We want the band gap of BN (P-6m2) to be 4.266 eV, within 0.008 eV, and vary the biaxial strain in the (0001) plane to get there. The calculations use LDA in VASP 6.6.1. The available settings are -1.6, -0.8, 0, +0.8 and +1.6 %. Runs at other values are not possible.

Starting at 0 %, the value comes out as 4.190 eV.

Too low. One run alone does not tell which way to move, so a second run follows at -0.8 %, giving 4.231 eV.

A linear estimate through the two latest runs points to about -1.48 %. Taking the nearest setting, -1.6 %, we obtain 4.271 eV.

That is close enough to the target 4.266 eV, and the search ends after three runs.